This report tracks a search for the strain along [0001] under uniaxial stress that brings the minimum direct gap of GaBP2 (P3m1) to 0.920 eV within 0.008 eV, using revPBE in GPAW. Only the settings -2, -1, 0, +1 and +2 % are available for runs.

The first result, at 0 %, is 0.853 eV.

This is too low, and one run does not show which way to go, so a second run follows at +2 %. It gives 0.940 eV.

The results at 0 % and +2 % bracket the target. A run at +1 %, between the two, gives 0.899 eV.

The target of 0.920 eV lies between the results for +1 % and +2 %, which are neighbouring settings, but neither result is within tolerance. The closest is +2 %, with 0.940 eV. A straight line between the two results reaches the target at about +1.5 %.